For GeSn2Pb3 (Imm2), where does the mean nearest-neighbour distance hit 2.9061 Å, to within 0.0030 Å, as we vary the biaxial strain in the (010) plane? We find out with PBE in CP2K 2026.2. Keep in mind, though, that runs are possible at 0, +1.5, +3 and +4.5 % and nowhere in between.

Our opening run at 0 % yields 2.8633 Å.
What we have so far is too low. Physics helps here: stretching a crystal usually moves its atoms apart. Following that, the next setting is +1.5 %, and it gives 2.8820 Å.
From the last two runs, a straight line suggests about +3.4 %. So +3 % is next, being the nearest we have, and it comes out at 2.8966 Å.
Drawing a straight line through the last two points puts the target near +4.0 %, so we go to +4.5 %, the closest available setting, and get 2.9116 Å.
Here the search ends without a setting that works. The target of 2.9061 Å lies between the results for +3 % and +4.5 %, which are neighbours among the available settings, but neither result is within the tolerance. The closer of the two is +4.5 %, with 2.9116 Å, and a straight line between the two results would reach the target at about +3.9 %.